The question is which of 12 crystals that contain gallium has a formation energy equal to -0.5724 eV/atom to within 0.0200 eV/atom. Candidates are calculated one after another with PET-OMat-S, using UPET. For each candidate, the mean nearest-neighbour distance from earlier calculations is as follows.

\begin{tabular}{lrr}
\hline
candidate & structure & mean nearest-neighbour distance (Å) \\
\hline
GaSe & Pnnm & 2.491 \\
Ga3In2P5 & R3m & 2.429 \\
V2GaNiN & P4/mmm & 2.103 \\
Ga6In6SbAs2P9 & Pm & 2.469 \\
Al2GaInSb2As2 & Pm & 2.584 \\
AlGaPN & I2\_12\_12\_1 & 2.063 \\
ScTaGa2 & Pmn2\_1 & 2.613 \\
GaIrRe6 & P4/mmm & 2.746 \\
V3Zn3Ga2N2 & P-4m2 & 2.186 \\
Al2Ga2AsN3 & Fmm2 & 2.008 \\
Sc3Al3Ga3In2BN12 & P3 & 1.910 \\
Ga2In2Te3Se & Fmm2 & 2.774 \\
\hline
\end{tabular}

In earlier results for crystals that contain gallium, crystals with a larger mean nearest-neighbour distance mostly also had a higher formation energy, and this is used to direct the search. The first candidate is Ga3In2P5. Its formation energy is -0.3125 eV/atom. Since the value exceeds the target, the search moves to a smaller mean nearest-neighbour distance. V2GaNiN, at 2.103 Å, gives -0.5215 eV/atom. Joining the last two results by a straight line gives a mean nearest-neighbour distance of about 2.024 Å for the target. The closest candidate left is Al2Ga2AsN3, at 2.008 Å, which yields -0.5859 eV/atom. The search is complete: the crystal sought has been identified after three runs.